**Crystals that contain lanthanum screened for a prescribed volume per atom**

From a set of 12 crystals that contain lanthanum, a crystal with a volume per atom of 22.85 Å³, allowing a deviation of 0.50 Å³, is to be found. Each candidate is calculated individually in MACE at the MACE-MPA-0 level. Known values of the mean atomic mass for the candidates are collected in the table below.

\begin{tabular}{lr}
\hline
candidate & mean atomic mass (u) \\
\hline
LiLa5Si4 (Amm2) & 81.4 \\
YbLaTi2O6 (P4/mmm) & 50.4 \\
LaZn2 (Imma) & 89.9 \\
La2Y2Al2O9 (P3m1) & 43.6 \\
KLaZrO4 (P4/nmm) & 47.6 \\
LaLu4Y3O12 (Pm) & 64.9 \\
LaAl4Bi3O12 (Im-3m) & 53.3 \\
LaMnSi (P4/nmm) & 74.0 \\
LaLuSc2Al4O12 (C2/m) & 35.2 \\
La2CuAgSi2 (P-6m2) & 84.2 \\
LaAl2BiO6 (R3) & 49.8 \\
LaYAl2O6 (Fm-3m) & 37.8 \\
\hline
\end{tabular}

In earlier results for crystals that contain lanthanum, the volume per atom is mostly larger when the mean atomic mass is higher. The selection of candidates is based on this.

The calculation of LaAl4Bi3O12 is carried out first and gives 11.07 Å³.

The last result falls short of the target. A candidate with a higher mean atomic mass is therefore calculated: LaZn2 (89.9 u), which yields 22.75 Å³.

The target is thereby met within the tolerance, and this crystal is taken as the one looked for.